## Which of the crystals that contain tellurium has the required formation energy

This search goes through 13 crystals that contain tellurium one at a time, calculating the formation energy with r2SCAN in GPAW, until one reaches -0.64 eV/atom within 0.03 eV/atom. The mean atomic mass is already known for each candidate:

| candidate | mean atomic mass (u) |
|---|---|
| Ga2GeTe2Se2 (I-4m2) | 89.3 |
| In2TeSe (R-3m) | 109.1 |
| AlTlTe2 (I4/mcm) | 121.6 |
| Zn7Hg2Te6S3 (Cm) | 95.6 |
| GaIn3Te3Se (Immm) | 109.5 |
| Zn4TeSe2S (P-42m) | 72.4 |
| Ca4Te3S (Pm-3m) | 71.9 |
| GaAgTe2 (P-42_1m) | 108.2 |
| Ga2TeS2 (I4_1md) | 66.2 |
| Cd4HgTeSe4 (Cm) | 109.4 |
| Ag3BiTe4 (C2/m) | 130.4 |
| Sn2Pb2TeSe2S (P4/mmm) | 121.2 |
| Y2PTe2S (P-3m1) | 82.7 |

Going by earlier results for crystals that contain tellurium, candidates with a higher mean atomic mass should mostly have a higher formation energy, so the choice is made on that basis. We began with AlTlTe2, which gives -0.56 eV/atom. Too high. A lower mean atomic mass should help, so Sn2Pb2TeSe2S (121.2 u) comes next, giving -0.46 eV/atom. The result for Sn2Pb2TeSe2S moved away from the target, against the rule of thumb, so the mean atomic mass is not all that counts. The search continues. To bring the value down, Cd4HgTeSe4 is taken next, since its mean atomic mass is lower (109.4 u). The result is -0.62 eV/atom. The search ends with Cd4HgTeSe4, which gives -0.62 eV/atom, after three runs in all.